I used MEAM in LAMMPS 22 Jul 2025 to find which of 10 crystals that contain copper reaches a mean nearest-neighbour distance of 2.521 Å. The tolerance was 0.003 Å, and each run covered one candidate. This table lists the known mean atomic mass of every candidate.

| candidate | mean atomic mass (u) |
|---|---|
| NiCu (CsCl type) | 61.1 |
| Ni2Cu5 (C2/m) | 62.2 |
| Cu4Pd (P4_2/m) | 72.1 |
| CoCu (P-3m1) | 61.2 |
| NiCu4 (R-3m) | 62.6 |
| Cu5Pt (Cmmm) | 85.5 |
| Co7Cu (P4/mmm) | 59.5 |
| Cu5Pt (P2/m) | 85.5 |
| CuPd3 (Cu3Au type) | 95.7 |
| NiCu (R-3m) | 61.1 |

Among crystals that contain copper, a higher mean atomic mass mostly goes with a larger mean nearest-neighbour distance. That is what earlier results show. It guided my choice here.

I started with NiCu (CsCl type), which gives 2.451 Å. The value is too low. Next came Cu4Pd, with a higher mean atomic mass of 72.1 u. That gives 2.540 Å. Too high, so I picked NiCu4, whose mean atomic mass is lower at 62.6 u. Its result is 2.530 Å. That is too high. So the next candidate has a lower mean atomic mass: CoCu, at 61.2 u. It gives 2.502 Å. That is too low. So the next candidate has a higher mean atomic mass: Ni2Cu5, at 62.2 u. It gives 2.523 Å. So this is the crystal that meets 2.521 Å.